Question: which of 9 crystals that contain samarium has a density of states near the Fermi level of 2.9 states/eV per atom, within 0.2 states/eV per atom? The density of states near the Fermi level is calculated for one candidate at a time with PBEsol in FLEUR. Before these calculations, each structure was relaxed with PBE. Known in advance for all candidates: the mean atomic mass.

| candidate | mean atomic mass (u) |
|---|---|
| CaSm (R-3m) | 95 |
| LaSm (R-3m) | 145 |
| SmY2ClO4 (P4/mmm) | 53 |
| SmGa2Pd2 (I4/mmm) | 101 |
| SmZn2Pd2 (I4/mmm) | 99 |
| SmAl2Pd2 (I4/mmm) | 83 |
| SmO (rock salt) | 83 |
| SmCuBiO4 (I4mm) | 70 |
| LiSmHg2 (Heusler) | 140 |

For crystals that contain samarium, mean atomic mass and density of states near the Fermi level have mostly risen together in earlier results: a higher mean atomic mass, a higher density of states near the Fermi level. Candidates are picked accordingly. For SmAl2Pd2, calculated first, the result is 2.4 states/eV per atom. Since the value is below the target, SmZn2Pd2 follows, with its higher mean atomic mass of 99 u. It gives 2.2 states/eV per atom. The value for SmZn2Pd2 went the wrong way. The mean atomic mass is evidently not the only factor. A higher mean atomic mass should raise the result. Candidate SmGa2Pd2 (101 u) gives 2.3 states/eV per atom. Being below the target, this result points to a crystal with a higher mean atomic mass. LiSmHg2, whose mean atomic mass is 140 u, gives 2.8 states/eV per atom. That matches the target within tolerance. The search ends with this crystal.